We search among 12 crystals that contain platinum for one with a band gap of 6.6 eV. A difference of 0.2 eV is allowed. Each candidate is calculated in turn with G0W0@PBE in VASP. The atomic positions and cells had been relaxed with PBEsol before these runs. The known values of the mean atomic mass are these:

```
candidate              mean atomic mass (u)
ZnPtF6 (R-3)                           46.8
Hf2NiPtSn2 (R3m)                      141.4
HgPtF6 (R-3m)                          63.7
Na2PtCl6 (Fm-3m)                       50.4
K2PtCl6 (Fm-3m)                        54.0
Cs2PtCl4 (P4/mmm)                      86.1
ScPtSb (half-Heusler)                 120.6
ZrPtSn (half-Heusler)                 135.0
Sr2PtTeO6 (C2/m)                       59.4
K2PtH6 (Fm-3m)                         31.0
K2PtF6 (P-3m1)                         43.0
TiPtGe (half-Heusler)                 105.2
```

We choose the next candidate with a rule from earlier results. For crystals that contain platinum, the band gap is mostly smaller when the mean atomic mass is higher.

The first candidate is Na2PtCl6. Its band gap comes out as 3.8 eV. The value is below the target. Next comes K2PtH6, whose mean atomic mass is lower at 31.0 u. The result is 6.4 eV. That is close enough. K2PtH6 gives 6.4 eV, which matches the target of 6.6 eV.